TaNbSiC (R3m): setting the density by adjusting the pressure

The aim was a density of 9.58 g/cm³ for TaNbSiC (R3m), within 0.02 g/cm³, by adjusting the pressure. All runs were PBEsol calculations in GPAW. We can run at 0, 2.5, 5 and 10 GPa, but not at anything in between or beyond those.

I started at 10 GPa, which gave 9.83 g/cm³. So far the value had come out too high. As pressure raises the density, the sensible next step was 2.5 GPa, and that run gave 9.52 g/cm³. Going by a straight line through the two most recent runs, the target should lie near 4.0 GPa. I used the nearest available setting, 5 GPa, which gave 9.62 g/cm³. None of the available settings gets within the tolerance. The target of 9.58 g/cm³ sits between the results for 2.5 GPa and 5 GPa, adjacent settings, and the better of them is 5 GPa with 9.62 g/cm³. A linear interpolation suggests the target would be reached at about 4.0 GPa.